### Young's modulus across crystals that contain strontium: search for a target value

Goal: among 10 crystals that contain strontium, find one with a Young's modulus of 46 GPa within 6 GPa. Each candidate is calculated in turn with SevenNet-l3i5 using SevenNet 0.13.0. Each candidate's mean nearest-neighbour distance, known from earlier calculations, is shown in the table.

```
candidate           mean nearest-neighbour distance (Å)
BaSrCdP2 (Cmc2_1)                                2.8732
Ba2SrZr3O9 (P-3m1)                               2.2889
SrNb2PbO6 (P4/mmm)                               2.2071
Sr4ZrHfO8 (P2/m)                                 2.2352
SrCa3Al6O13 (R3m)                                1.8878
Sr2SbCl (P4/mmm)                                 3.0378
Sr2ScNbO6 (P4/mmm)                               2.1600
Sr2TaRuO6 (P4/mmm)                               2.1362
Sr2CaF6 (Immm)                                   2.4401
BaSrZr2O6 (Pmn2_1)                               2.2288
```

The choice is guided by earlier results for crystals that contain strontium: where the mean nearest-neighbour distance is larger, the Young's modulus is mostly lower.

A first calculation, for SrNb2PbO6, returns 169 GPa.

Too high. Turning to a larger mean nearest-neighbour distance, the next candidate is BaSrCdP2 (2.8732 Å), which gives 53 GPa.

Linear estimate: a mean nearest-neighbour distance near 2.9134 Å. The closest remaining candidate is Sr2SbCl at 3.0378 Å, which yields 28 GPa.

Search closed without a match. Based on the results so far and the rule guiding the search, the wanted crystal should have a mean nearest-neighbour distance between 2.8732 Å and 3.0378 Å, but no untried candidate falls in that range. The closest result was that of BaSrCdP2, at 53 GPa.